Which of 12 crystals of space group P2/m has a minimum direct gap of 0.74 eV, within 0.07 eV? The minimum direct gap is calculated with r2SCAN in GPAW, one candidate at a time. Earlier calculations give the volume per atom of each candidate:

```
candidate   volume per atom (Å³)
ScAl2InN4                   10.1
ScCdS2Cl                    23.2
Si3Ge                       20.8
TlCu7O4                     14.4
Cu7AgO4                     13.5
SiGe3O8                      9.0
SnPb5Se6                    29.0
AlCdS2Cl                    22.8
InCdS2Cl                    24.1
Sc2AlIn3N6                  11.5
YSc2InN4                    12.5
GaCdS2Cl                    23.1
```

For crystals of space group P2/m, earlier results link volume per atom and minimum direct gap: where the volume per atom is larger, the minimum direct gap is mostly smaller. This trend guides the choice. First comes YSc2InN4, whose minimum direct gap is 1.22 eV. The result is too high. With a larger volume per atom of 14.4 Å³, TlCu7O4 is next and gives 0.78 eV. That meets the tolerance. The search ends here after two runs.